At which share of Co replaced by Ru does the density of LuCo3B2 (P6/mmm) attain 10.760 g/cm³, within a tolerance of 0.040 g/cm³? This question is addressed by r2SCAN calculations in VASP. Calculations could be carried out only at 0, 16.7, 50, 83.3 and 100 %.

We begin at 83.3 %, which gives 10.579 g/cm³. This value is too low, and since a single run does not indicate the direction of change, a second run is made at 16.7 %. It gives 10.055 g/cm³. The result departed further from the target, so 100 %, on the other side, is tried next. It returns 10.735 g/cm³. The result agrees with the target of 10.760 g/cm³ within the tolerance, which concludes the search.